We want to find, among 9 crystals of space group Fm-3m, one with a mean nearest-neighbour distance of 3.2292 Å (within 0.0100 Å). Each candidate is calculated in turn using r2SCAN+rVV10 in the unnamed plane-wave code.

For each candidate, the known mean atomic mass is given in the following table.

```
candidate,mean atomic mass (u)
ZrNbF6,37
SrGeF6,34
ZrTaF6,48
HfCoF6,44
Sr2LiReO6,46
Ba2HfTiO6,60
ZrVF6,32
Ba2ZrSnO6,58
Cs2GePbI6,131
```

Among crystals of space group Fm-3m, the earlier results show a trend: a higher mean atomic mass mostly comes with a larger mean nearest-neighbour distance. This tells us where to look.

I started with ZrTaF6, whose mean nearest-neighbour distance comes out as 2.0483 Å.

Too low, so the next choice is Cs2GePbI6, whose mean atomic mass is higher at 131 u. The result is 3.2269 Å.

That is within tolerance, so this crystal is the answer to the search.